Among 13 crystals that contain chlorine, one with an elastic constant C12 of 40 GPa, within 2 GPa, is sought. Candidates are calculated one at a time with SevenNet-l3i5 in SevenNet.

The formation energy of the candidates, taken from earlier calculations, is listed below.

| candidate | structure | formation energy (eV/atom) |
|---|---|---|
| Na6Se2ClO8F | Fm-3m | -1.577 |
| KHgCl3 | cubic perovskite | -1.136 |
| CdPtCl6 | R-3 | -0.648 |
| Rb2ZnCoCl6 | P-3m1 | -1.353 |
| Na2HCl | R-3m | -0.964 |
| KTlCl2 | P-3m1 | -1.517 |
| Cd4CCl4 | I4/mmm | -0.340 |
| CsRbClF | P4mm | -2.292 |
| Ag2ClF | P4/mmm | -0.698 |
| CsPbBrCl2 | P4/mmm | -1.506 |
| K2WCl6 | Fm-3m | -1.406 |
| RbS3Cl | R3m | -0.347 |
| Sc2Co2N3Cl3 | P-6m2 | -0.737 |

For crystals that contain chlorine, earlier results link a higher formation energy to a higher elastic constant C12 in most cases, which guides the choice of candidate. The first candidate is Na6Se2ClO8F, with an elastic constant C12 of 26 GPa. Too low. Moving to a higher formation energy, the next candidate is Rb2ZnCoCl6 (-1.353 eV/atom), which yields 11 GPa. The step to Rb2ZnCoCl6 went away from the target despite the rule of thumb. Since the formation energy is not all that counts, the search goes on. Since the value fell short of the target, Na2HCl, with its higher formation energy of -0.964 eV/atom, was taken next, giving 20 GPa. The value is too low, so Ag2ClF is tried next for its higher formation energy of -0.698 eV/atom. It gives 40 GPa. This is the crystal that was looked for, and the search ends.